Sought: the biaxial strain in the (11-20) plane that brings the density of Mg3Zn5SeS7 (P3m1) to 3.41 g/cm³, within 0.01 g/cm³. Each run uses PET-OMat-S in UPET. The choice is limited to -2, -1, 0, +1 and +2 %, since calculations are possible at these settings and at no others.

First, 0 %: the run gives 3.36 g/cm³. It is known that stretching a crystal usually lowers its density. Because the current value is too low, the next run used −2 % and obtained 3.44 g/cm³. By a straight line through the last two runs, the target lies at about −1.3 %. Taking the nearest setting, −1 %, the result is 3.40 g/cm³. This is within the tolerance. The search is complete after three runs.